Target: a formation energy of −0.41 eV/atom, within 0.10 eV/atom, among 12 crystals that contain zirconium. Calculations run one candidate at a time, with PBEsol in CP2K.

Volume per atom of each candidate, from earlier calculations:

| candidate | volume per atom (Å³) |
|---|---|
| Ca4Zr3HfTe12 (P-1) | 30.41 |
| ZrSi3O8 (Cm) | 10.49 |
| BaZrAl8 (C2/m) | 20.77 |
| ZrTaN2 (P-6) | 11.93 |
| ZrHfO4 (I4_1/a) | 11.00 |
| La2ZrPbO6 (R-3) | 16.35 |
| Zr10Al7 (P-31m) | 20.14 |
| ZrTiRe4 (P6_3mc) | 16.47 |
| Zr2Ni2Si3Ge (Pm) | 15.23 |
| ZrTaPb2O6 (P4/mmm) | 13.89 |
| ZrHfSe2O2 (Pmm2) | 19.60 |
| ZrCrN2 (P4/mmm) | 10.73 |

Earlier results for crystals that contain zirconium show that those with a larger volume per atom mostly have a higher formation energy. This guides the choice.

The search begins with ZrTiRe4, whose formation energy is −0.26 eV/atom. The value lies above the target. A smaller volume per atom is called for, and Zr2Ni2Si3Ge, at 15.23 Å³, gives −0.45 eV/atom. Found after two runs: this crystal is within the tolerance of the target value.